For Ti2Al3Co3 (P-4m2), the biaxial strain in the (001) plane is sought that yields a strain normal to the plane of 1.659 %, with a tolerance of 0.200 %. Answers are obtained from PBE calculations carried out with VASP. The available runs are restricted to settings of -1.5, -0.75, +0.75 and +1.5 %.

We begin at +1.5 %, which gives -1.827 %. The value obtained so far is too low. Since a crystal that is stretched in a plane usually gets thinner across it, the next run used -0.75 %, which gave 0.816 %. A linear estimate based on the last two runs places the target near -1.47 %. The closest available setting is -1.5 %, which yields 1.613 %. This falls within the tolerance, and the search is accordingly concluded.